The aim of this experiment is to find the biaxial strain in the (100) plane at which AlGaIn2Sb4 (Pm) has a mean nearest-neighbour distance of 2.686 Å, with a tolerance of 0.001 Å. The runs use PBEsol in VASP. Calculations are available only at the following settings: -1.6, -0.8, 0, +0.8 and +1.6 %.

The first run, at 0 %, gives 2.693 Å. So far the result is too high. It is known that stretching a crystal usually moves its atoms apart. The search therefore continues with −1.6 %, and the calculation returns 2.681 Å. From the last two results a linear estimate of −0.93 % follows. The nearest available setting to this is −0.8 %, which gives 2.687 Å. With this the target of 2.686 Å is met within the tolerance, and the search is complete.